## Choosing the biaxial strain in the (001) plane that gives LiInIr4O8 (F-43m) its target in-plane stress

Which biaxial strain in the (001) plane gives LiInIr4O8 (F-43m) an in-plane stress of 1.756 GPa, within 0.300 GPa? Runs with PET-MAD-S 1.6 in UPET settle this. Calculations can only be run at the following settings: -2, -1, +1 and +2 %.

Starting at −2 %, the calculation gives −3.615 GPa. At present the value is too low. It is known that more stretching needs more tensile stress, so the search moves to +1 %. This gives 1.643 GPa. The result agrees with the target of 1.756 GPa within the tolerance, so no further runs are needed.